A crystal of the required density among crystals that contain nitrogen

We searched among 13 crystals that contain nitrogen for one with a density of 8.668 g/cm³, within 0.300 g/cm³, calculating the density of one candidate at a time with PBE in SIESTA. We already had the mean atomic mass for all candidates, as shown in the table.

| candidate | structure | mean atomic mass (u) |
|---|---|---|
| Ta5VN3 | Cm | 110.86 |
| TaMoN2 | P6_3/mmc | 76.23 |
| VN | WC type | 32.47 |
| Y3AlN4 | P-43m | 43.72 |
| Ga2In2AsN3 | Fmm2 | 60.75 |
| HfHgSbN | P3m1 | 128.71 |
| ScGaB2N4 | P-42m | 24.04 |
| Ti2WCN2 | Imm2 | 53.27 |
| AlIn6As5N2 | Cm | 79.89 |
| HfTaN2 | R3m | 96.86 |
| Al3P3N8 | P-6 | 20.42 |
| Ta2NbCN2 | Amm2 | 82.47 |
| Cr3GaN | Pm-3m | 47.94 |

Among crystals that contain nitrogen, earlier results showed that the density was mostly higher where the mean atomic mass was higher. The search followed this trend.

We began with VN and obtained 6.206 g/cm³. Since the value was below the target, the search moved to a higher mean atomic mass with Ti2WCN2, at 53.27 u, which gave 8.801 g/cm³. This crystal met the target within the tolerance, and the search ended after two runs.